The task in this exercise is to find the biaxial strain in the (100) plane that brings the mean nearest-neighbour distance of NiAg11Sn3Sb (Pm) to 2.82 Å, to within 0.01 Å, using r2SCAN as implemented in VASP. Calculations are available only at the following settings: -3, -2, -1 and 0 %.

To start, we try 0 %, which gives 2.85 Å. Recall that stretching a crystal usually moves its atoms apart. The value so far being too high, the next run takes −1 %, and the result is 2.84 Å.

Next, a straight line through the two latest points suggests about −3.0 %. The nearest available choice, −3 %, yields 2.80 Å. Fitting a straight line to the last two results puts the target at roughly −2.0 %. Running at −2 %, the nearest setting, gives 2.82 Å. This is within the tolerance, so the search ends.